**Finding the biaxial strain in its plane that gives WTe2 (single layer) a target band gap**

We determine the biaxial strain in its plane at which WTe2 (single layer) has a band gap of 1.084 eV. The tolerance is 0.020 eV. Calculations use WC as implemented in FLEUR. The geometries come from an earlier relaxation with PBEsol. Calculations are available only at -0.8, 0, +0.8 and +1.6 %.

The initial setting is +0.8 %. It yields 1.121 eV.
This value is too high. One run does not show the direction, so we try 0 %. It gives 1.211 eV.
The change moved away from the target. The next run is on the opposite side, at +1.6 %. This yields 1.035 eV.
The target of 1.084 eV lies between the results for +0.8 % and +1.6 %. These are neighbouring settings. Neither result lies within the tolerance. The closest is +0.8 %, with 1.121 eV. Linear interpolation reaches the target at about +1.14 %.